**On the biaxial strain in the (0001) plane required for a given volume per atom of ZrHfMo4N6 (P312)**

At what biaxial strain in the (0001) plane does the volume per atom of ZrHfMo4N6 (P312) reach 10.248 Å³, to within 0.020 Å³? This question is addressed here by calculations with PBEsol in the unnamed plane-wave code. The set of settings at which calculations were possible is limited to -1, -0.5, 0, +0.5 and +1 %.

The starting point is 0 %, for which the calculation returns 10.409 Å³. At this stage the result is too high. It is known that stretching a crystal usually gives it more volume, and the search therefore moves to -0.5 %. This setting gives 10.331 Å³. The last two results, joined by a straight line, indicate a setting of about -1.03 %. The next run uses the closest available value, -1 %, and gives 10.253 Å³. With this result inside the tolerance, the search is complete after three runs.